# Density of In2TeSe (R3m) as a function of biaxial strain in the (0001) plane

Which biaxial strain in the (0001) plane gives In2TeSe (R3m) a density of 5.74 g/cm³, within 0.02 g/cm³? This is found by calculation, with PBE+D3(BJ) in VASP 6.6.1. The available settings are -4.5, -3, -1.5 and 0 %, and no others.

A first run is made at 0 %. It gives 5.64 g/cm³. So far the result is too low. It is known that stretching a crystal usually lowers its density. The search therefore moves to −1.5 %, which gives 5.75 g/cm³. The result is within the tolerance. The search is complete after two runs.